The question is which of 12 crystals that contain zinc has a formation energy of -0.838 eV/atom, within 0.030 eV/atom. The formation energy is calculated with AM05 in SIESTA 5.4.2, one candidate after the other.

The following table gives the known mean nearest-neighbour distance of the candidates. All values are from earlier calculations.

```
candidate,mean nearest-neighbour distance (Å)
CaZnTe2 (P-31m),2.995
MgZnSnO4 (Imma),2.028
LaZn (CsCl type),3.195
ZnPbTe2 (R3m),2.784
ZnCd2HgSe2S2 (R3m),2.508
ZnCdSeS (R3m),2.425
Zn2CdS3 (P3m1),2.372
Mg3Zn3TeSe5 (P31m),2.503
Lu2Zn17 (R-3m),2.539
ZnSnTe2 (P6_3mc),2.763
ZnCd2HgSe2S2 (P3m1),2.508
Zn6Se5S (P3m1),2.412
```

The choice follows a trend seen in earlier results for crystals that contain zinc. When the mean nearest-neighbour distance is larger, the formation energy is mostly higher too.

The first candidate is MgZnSnO4. Its formation energy comes out as -1.914 eV/atom. Too low. We pick a candidate with a larger mean nearest-neighbour distance, ZnSnTe2 (2.763 Å). The result is -0.124 eV/atom. The last two results give a linear estimate: a mean nearest-neighbour distance of about 2.470 Å. Of the candidates left, Mg3Zn3TeSe5 is closest, at 2.503 Å. It gives -0.836 eV/atom. This is the one that was looked for. The search stops after three runs.